**Screening crystals of four elements by estimated Vickers hardness**

The task is to pick from 9 crystals of four elements the one whose estimated Vickers hardness is 5.0 GPa, to within 0.1 GPa. Each candidate in turn is calculated with PET-MAD-S 1.6, using UPET 0.3.1.

Earlier calculations give the mean nearest-neighbour distance of each candidate:

| candidate | structure | mean nearest-neighbour distance (Å) |
|---|---|---|
| Al3GaSbAs3 | R3m | 2.498 |
| Al3GaIn2N6 | Cm | 1.940 |
| Al2GaSbP2 | P3m1 | 2.411 |
| InBAsP | P3m1 | 2.152 |
| Al2GaIn5Sb8 | Imm2 | 2.725 |
| Al5Ga3Sb4As4 | Pm | 2.526 |
| AlGa2InSb4 | P3m1 | 2.684 |
| GaIn2SbAs2 | I-4m2 | 2.605 |
| GaIn3SbP3 | R3m | 2.499 |

Among crystals of four elements, those with a larger mean nearest-neighbour distance mostly have a lower estimated Vickers hardness, according to earlier results. The search follows this.

The first candidate is GaIn2SbAs2. Its estimated Vickers hardness comes out as 4.1 GPa. This lies below the target. We move to a smaller mean nearest-neighbour distance and pick Al5Ga3Sb4As4 (2.526 Å). It gives 5.0 GPa. This crystal fits. No further candidate is needed.